Which of the crystals of three elements has the density we want?

Among 13 crystals of three elements, we want one whose density comes to 5.74 g/cm³, within 0.30 g/cm³. The calculations use PBE in VASP 6.6.1, one candidate at a time.

The table below lists the mean atomic mass of each candidate, which we already know.

```
candidate	structure	mean atomic mass (u)
Ga3As2P	P6_3mc	65.0
CoPtO2	R-3m	71.5
Nb5CN4	R-3m	53.3
LiPSe2	Cc	49.0
ZnSiAs2	I-42d	60.8
GeSnO3	C2/c	47.9
CaAs2O6	P-31m	31.8
Ir3RuO8	R-3	67.1
ZrMo5N6	C2/m	54.6
NiPtRu2	C2/m	114.0
Mg2TiB6	Cmmm	17.9
LaFeO3	P3m1	48.6
Nb2Al5Ga	C222	48.8
```

Earlier results for crystals of three elements show that those with a higher mean atomic mass mostly have a higher density. We use this to guide our choice.

For ZrMo5N6, the first one we try, the density is 8.63 g/cm³. That is too high, so next we try a crystal with a lower mean atomic mass: CaAs2O6, whose mean atomic mass is 31.8 u. It gives 4.39 g/cm³. Following a straight line through the two latest results, we want a mean atomic mass near 39.1 u. GeSnO3, with 47.9 u, is the closest one left. It gives 5.15 g/cm³. That is too low, so next we try a crystal with a higher mean atomic mass: Nb5CN4, whose mean atomic mass is 53.3 u. It gives 8.10 g/cm³. Too high. So we look for a lower mean atomic mass and choose LaFeO3, at 48.6 u. Its result is 5.66 g/cm³. We have found our crystal, so the search is finished.